Matching a set effective electron mass within a group of crystals that contain gallium

This search covers 15 crystals that contain gallium. The goal is an effective electron mass of 0.173 mₑ, within 0.020 mₑ. Candidates are calculated one at a time with PBEsol in VASP.

Previous calculations provide the band gap for all candidates. They are listed in the following table.

```
candidate          structure  band gap (eV)
AlGaCO                P6_3mc          0.705
ScGa2InO6                 P1          2.139
YScGa2N4                  Pm          1.703
TaGaPt          half-Heusler          0.990
Y3AlGaIn3N8             C222          0.708
AlGaInSb3                 Cc          0.340
AlGaBP3                 Imm2          0.628
Ga3InB2P6                 C2          0.891
Ga5In2N7               I-4m2          0.735
ScAlGa3InN6               Cm          1.669
GaInN2                 I-42d          0.420
Ga5Sb2AsP2                Cm          0.333
GaIn4BN6                  Cm          0.616
Mg2Zn4Ga3InO12            Pm          0.863
SrGaBO4                 Pnma          3.674
```

We know something about crystals that contain gallium from earlier results. Their band gap and effective electron mass mostly rise together. So a candidate with a larger band gap likely has a larger effective electron mass.

First comes YScGa2N4. The calculated effective electron mass is 0.278 mₑ.

We are above the target. Next is TaGaPt, with a smaller band gap of 0.990 eV. Its result is 0.189 mₑ.

The tolerance is met. We have found the crystal we were looking for.